Target band gap of SnS2 (CdI2 type): determination of the shear strain between [1-100] and [11-20]

At which shear strain between [1-100] and [11-20] does the band gap of SnS2 (CdI2 type) reach 1.641 eV, within 0.009 eV? Calculations with r2SCAN+D3(BJ) in VASP 6.6.1 answer this. The accessible settings are limited to 0, +1.2, +2.4 and +3.6 %.

First run: 0 %, with 1.760 eV. The first run used an extreme setting and gave a value that is too high, which leaves settings on one side only. The next is +1.2 %, giving 1.700 eV. The last two runs, joined by a straight line, reach the target at about +2.4 %. The run at +2.4 %, the nearest setting, yields 1.639 eV. This meets the target within the tolerance, and no further runs are needed.